The target is a mean nearest-neighbour distance of 1.891 Å for SiC (R3m), with a tolerance of 0.001 Å. The setting varied is the strain along [1-100] under uniaxial stress. Each run uses PBEsol in VASP 6.6.1. Calculations could be carried out at -1.6, -0.8, 0, +0.8 and +1.6 % and at no other settings.

Run one is at 0 %, with a result of 1.886 Å.

The result so far is too low. It is known that stretching a crystal usually moves its atoms apart. The next run therefore uses +1.6 %. It gives 1.891 Å.

The result is within the tolerance. No further runs are needed.